The biaxial strain in the (001) plane at which ScAlInN3 (Cm) reaches a target volume per atom

For ScAlInN3 (Cm), we search for the biaxial strain in the (001) plane that brings the volume per atom to 12.7 Å³. A result within 0.1 Å³ counts as a match. The method is PET-OMAD-S, and the program is UPET. Only the following settings are possible for the runs: -3.6, -2.4, -1.2 and 0 %.

We start at 0 %. The result is 13.2 Å³.
The value so far is too high. We know that stretching a crystal usually gives it more volume. So the next run used -2.4 %. It gave 12.9 Å³.
Fitting a straight line to the last two runs, we expect the target at about -4.0 %. We run at -3.6 %, as close as we can get. The result is 12.7 Å³.
That is close enough to the target of 12.7 Å³. The search stops here.

Table of all runs, in the order they were carried out:

| strain (%) | volume per atom (Å³) |
|---|---|
| 0 | 13.2 |
| -2.4 | 12.9 |
| -3.6 | 12.7 |